This search goes through 12 crystals that contain tin looking for a mean nearest-neighbour distance of 2.698 Å, within 0.020 Å. We run HSE06 in the unnamed code on one candidate at a time.

Here is the mean atomic mass of each candidate, which we already know:

```
candidate,mean atomic mass (u)
BeAg2SnS4 (I-4),59.0
CuSn (NiAs type),91.1
NiAgPd4Sn2 (Pmmm),103.7
Cu2AgSn3 (R-3c),98.5
Si2Ge3SnN8 (Pm),36.1
CdSn4Se5 (I4/m),98.2
Lu2SnTe (I-42d),149.1
CoSn (P6/mmm),88.8
Cu2SiSnP4 (I-4),49.7
InCu4Sn2Sb (I4/mmm),91.0
Ni7Cu4PdSn4 (Pmmm),77.9
GeSn2Te2Se2 (C2/m),103.3
```

Among crystals that contain tin, a higher mean atomic mass has mostly gone with a larger mean nearest-neighbour distance in earlier results, so that is our guide here.

Our first calculation, for Ni7Cu4PdSn4, gives 2.607 Å. Too low. Going to a higher mean atomic mass, we tried InCu4Sn2Sb (91.0 u) and got 2.701 Å. This crystal meets the target of 2.698 Å, which completes the search.